Which of these 10 crystals that contain aluminium has a minimum direct gap of 5.90 eV, give or take 0.10 eV? We go through them one by one, computing the minimum direct gap with rSCAN in VASP 6.6.1. The geometries used here come from an earlier relaxation with PBEsol. Each candidate's mean atomic mass is already available, as listed here:

| candidate | structure | mean atomic mass (u) |
|---|---|---|
| NbAlF8 | Amm2 | 27.2 |
| Sr2NbAlO6 | P4/mmm | 39.1 |
| Al3SbAs2 | Imm2 | 58.8 |
| AlGa2P3 | P3m1 | 43.2 |
| ScAlGaInO6 | R3 | 35.2 |
| ScAl3O6 | R3 | 22.2 |
| LaYAl2O6 | I-42m | 37.8 |
| La2ScAlO6 | P-6m2 | 44.6 |
| AlGa3O6 | R3 | 33.2 |
| Sc2AlInN4 | P4/mmm | 36.0 |

We lean on earlier results for crystals that contain aluminium here, which show that those with a higher mean atomic mass mostly have a smaller minimum direct gap. Our first pick is NbAlF8. It comes out at 4.73 eV. Since that is too low, ScAl3O6, with a lower mean atomic mass of 22.2 u, is next. Result: 5.85 eV. So this is the crystal we were looking for.